Finding the biaxial strain in the (0001) plane that gives GeSn (R3m) its wanted volume per atom

We ask at which biaxial strain in the (0001) plane the volume per atom of GeSn (R3m) reaches 28.74 Å³, within 0.05 Å³, and answer this with calculations using GFN1-xTB in tblite. Runs are available at -1.6, -0.8, 0, +0.8 and +1.6 % and at no other settings.

Starting at 0 %, we find 28.51 Å³. The search now has a value that is too low. Because stretching a crystal usually gives it more volume, it turns to +1.6 %, and this run produces 29.04 Å³. Drawing a straight line through the two latest results puts the target near +0.69 %. At +0.8 %, the closest setting on offer, the result is 28.77 Å³. This meets the target of 28.74 Å³ within the tolerance, so no further runs are needed.

The runs discussed above appear in order in the following table.

| strain (%) | volume per atom (Å³) |
|---|---|
| 0 | 28.51 |
| 1.6 | 29.04 |
| 0.8 | 28.77 |